### Selection of crystals of space group Immm that contain selenium by lattice parameter a

The question addressed here is which of 10 crystals of space group Immm that contain selenium has a lattice parameter a of 3.9060 Å, within 0.0090 Å. The lattice parameter a is calculated for one candidate at a time with LDA in SIESTA. The mean atomic mass of each candidate is already known and is listed in the following table.

| candidate | mean atomic mass (u) |
|---|---|
| Zn2SnSe3 | 81.1 |
| Zn2PbSe3 | 95.8 |
| ZnHg2TeSe2 | 125.4 |
| Mg2ZnTeSe2 | 66.6 |
| Zn2BeSe3 | 62.8 |
| SnPb2Se3 | 128.3 |
| BiSbSe3 | 113.5 |
| Mg5Se4S | 46.9 |
| ZnCd2TeSe2 | 96.0 |
| Zn2HgSe3 | 94.7 |

Prior results for crystals of space group Immm that contain selenium suggest that the lattice parameter a is mostly larger where the mean atomic mass is higher, and the search makes use of this relation. The initial candidate, Zn2PbSe3, gives a value of 3.8586 Å. As the result is too low, ZnCd2TeSe2 is chosen next, its mean atomic mass of 96.0 u being higher. It produces 3.9107 Å. The value lies within the tolerance of the target, and the crystal sought has been identified after two runs.